## Crystals of space group P6_3/mmc: looking for a chosen volume per atom

Among 11 crystals of space group P6_3/mmc I want to find one with a volume per atom of 16.27 Å³, within 0.70 Å³. The volume per atom is computed with PBEsol in VASP for one candidate after another.

For every candidate the mean atomic mass is known in advance, as the following table shows.

```
candidate,mean atomic mass (u)
Ga2Mo,78.5
BaZrSe3,93.1
Ba3LiN,86.6
TiCuN2,34.9
NiS,45.4
Ta4Al3C6,67.4
RbNbBr3,83.6
VCoGe,60.8
Al3Ru2,56.6
SrIn2,105.8
Nb2Co3Ru,77.3
```

For crystals of space group P6_3/mmc, I know from earlier results that the volume per atom mostly rises with the mean atomic mass. Where I need a larger volume per atom, I pick a candidate whose mean atomic mass is higher. My first choice is Ba3LiN, with a result of 38.34 Å³. Too high, then. I move to NiS, whose mean atomic mass is lower at 45.4 u, and get 14.81 Å³. The result is too low. The next candidate should have a higher mean atomic mass, so I take Al3Ru2, with 56.6 u, and obtain 15.31 Å³. From a linear estimate based on the last two results, the target should lie near a mean atomic mass of 78.1 u. The closest remaining candidate is Ga2Mo (78.5 u). It gives 16.36 Å³. This is close enough to the target of 16.27 Å³, so I stop here with this crystal after four runs.